For Ba3ZrTi2O9 (Pmm2), which pressure gives an effective electron mass of 0.72 mₑ, within 0.01 mₑ? I find out by running PW91 calculations in SIESTA. I took crystal structures that had already been relaxed with PBEsol. For this exercise, runs are possible at 0, 2.5, 5 and 10 GPa only.

The first calculation is at 0 GPa. It gives 0.69 mₑ. Because the first setting was already the last one available in its direction, a value that is too low leaves me with one side to search. I pick 5 GPa and obtain 0.72 mₑ. The result lies within the tolerance, so I am done after two runs.